I search for the biaxial strain in the (0001) plane that gives W2Mo (CdI2 type) a Fermi velocity of 7.575 ×10⁵ m/s (tolerance 0.040 ×10⁵ m/s), calculating with PBE in CP2K. Runs are possible at -1.5, 0, +1.5 and +3 % only, so I have to work with those points.

Run 1, at 0 %, gives 7.863 ×10⁵ m/s. Too high, and the direction is unknown after one run. Second run at +1.5 %: 7.560 ×10⁵ m/s. The result matches the target of 7.575 ×10⁵ m/s closely enough, so I end the search.